This search looks for the pressure that brings the volume per atom of HfSnO4 (P4/mmm) to 10.446 Å³. A deviation of up to 0.030 Å³ is accepted. All runs use r2SCAN in GPAW. Runs were possible only at the settings 0, 4, 8 and 12 GPa.

A first calculation at 0 GPa returns 10.828 Å³. The value obtained so far is too high. Since pressure lowers the volume per atom, the search moves to 4 GPa. This run gives 10.660 Å³. By a linear estimate, the target lies at roughly 9.1 GPa. The run is made at 8 GPa, the nearest available setting. It returns 10.507 Å³. The result moved toward the target but fell short. We continue to 12 GPa. This gives 10.364 Å³. The settings 8 GPa and 12 GPa are neighbours, and their results bracket the target of 10.446 Å³. Both results miss the tolerance. The closest result, 10.507 Å³, comes from 8 GPa. Interpolating linearly between the two gives an estimate of about 9.7 GPa.